For KAgIBr (R3m), we search for the pressure that gives a density of 4.47 g/cm³, within 0.01 g/cm³. Each run uses PBE in GPAW 26.7.0. Only 0, 0.5, 1 and 1.5 GPa are available as settings for the runs.

We start at 0 GPa and get 4.36 g/cm³. The current value is too low. Physics tells us that pressure raises the density. On that basis we pick 0.5 GPa next and get 4.47 g/cm³. This lies within the tolerance, so the search stops here after two runs.